**Search among crystals of space group R3m that contain antimony by density**

Calculations with r2SCAN in the unnamed code are made, candidate by candidate, to find which of 10 crystals of space group R3m that contain antimony reaches a density of 5.21 g/cm³ within 0.07 g/cm³.

Known values of mean atomic mass for all candidates are given in the following table.

| candidate | mean atomic mass (u) |
|---|---|
| In2CuAu2Sb | 135 |
| Al2Ga2Sb3As | 79 |
| AlIn4Sb3As2 | 100 |
| Ga7Sb3As4 | 82 |
| AlGa2InSb4 | 96 |
| B5SbAs3P | 43 |
| In7Sb3As4 | 105 |
| Al5Sb2P3 | 47 |
| Al4Sb2PN | 50 |
| Ga5Sb4As | 91 |

A trend is known from earlier results for crystals of space group R3m that contain antimony: a higher mean atomic mass mostly goes with a higher density. It is applied here to guide the choice. A value of 5.56 g/cm³ is calculated for the first candidate, In7Sb3As4. A lower mean atomic mass is sought because the last value is too high. The candidate AlIn4Sb3As2 (100 u) is taken and gives 5.31 g/cm³. As the last value lies above the target, AlGa2InSb4, with a lower mean atomic mass of 96 u, follows. It yields 5.22 g/cm³. For AlGa2InSb4, the 5.22 g/cm³ obtained lies within the tolerance, so AlGa2InSb4 is taken as the answer.